Calculations with PBE, run in GPAW 26.7.0, are made one candidate at a time to find which of 14 crystals of four elements reaches a volume per atom of 10.65 Å³, within 0.80 Å³. The known values of the mean atomic mass for all candidates are as follows.

```
candidate             mean atomic mass (u)
AlGaAg2S4 (Ama2)                      55.1
Sr2SnPbO6 (P4/mmm)                    59.7
Cs2NaAuCl6 (I4/mmm)                   69.8
Na2Ta2P3Cl3 (Amm2)                    60.7
Fe5Co2Ni2Pd (P4/mmm)                  62.1
PtIr2RuSi4 (Pm)                       99.1
LaYAl2O6 (I-42m)                      37.8
CuAg2Br2Cl (P3m1)                     79.1
SrSn2PbO6 (Pmm2)                      62.8
VWCl2F6 (Fm-3m)                       42.0
GeSnSb4Te8 (C2/m)                    121.4
LiGaSeS (P3m1)                        46.9
Nb6AlSiC4 (P-6m2)                     55.0
CoNi2SO6 (R3)                         30.4
```

For crystals of four elements, earlier results suggest that the mean atomic mass and the volume per atom tend to rise together. Candidates with a higher mean atomic mass are therefore expected to have a larger volume per atom. First in line is PtIr2RuSi4, with a calculated value of 14.46 Å³. To bring the value down, the search moves to a lower mean atomic mass. With 79.1 u, CuAg2Br2Cl is chosen, and it gives 22.21 Å³. Against expectation, CuAg2Br2Cl gives a value further from the target, so the mean atomic mass is only part of the picture. The search continues. To bring the value down, the search moves to a lower mean atomic mass. With 42.0 u, VWCl2F6 is chosen, and it gives 14.32 Å³. The result lies above the target. The next candidate therefore has a lower mean atomic mass: CoNi2SO6, at 30.4 u, which gives 9.72 Å³. Next comes LaYAl2O6, whose mean atomic mass of 37.8 u is closest to the linear estimate of 32.7 u. Its result is 10.80 Å³. This is the crystal that was sought, and no further candidates need to be checked.